Screening crystals of space group P3m1 for one particular band gap

Here are 10 crystals of space group P3m1. We want one whose band gap comes to 2.45 eV, within 0.07 eV. Candidates are calculated one after another with PBE0@PBE in GPAW. The crystal structures were relaxed beforehand with LDA.

We already know the mean atomic mass of all candidates. Here it is:

| candidate | mean atomic mass (u) |
|---|---|
| Al2InAs3 | 65.6 |
| InAlN2 | 42.5 |
| ZnHgS2 | 82.5 |
| Cd8SeS7 | 75.2 |
| MgCdTe2 | 98.0 |
| MgZn2O3 | 33.8 |
| Al2InSb3 | 89.0 |
| Mg3ZnO4 | 25.3 |
| Ga7InN8 | 44.7 |
| Al2InP3 | 43.6 |

Earlier results for crystals of space group P3m1 show a pattern. Those with a higher mean atomic mass mostly have a smaller band gap. That helps steer the search.

Starting with InAlN2, we get 2.79 eV.

That is too high, so the next candidate should have a higher mean atomic mass. The choice is Ga7InN8, whose mean atomic mass is 44.7 u. It gives 2.76 eV.

The result is too high. The next pick is Al2InAs3, with a higher mean atomic mass of 65.6 u. It returns 2.40 eV.

The result falls within the tolerance. This is the crystal the search set out to find.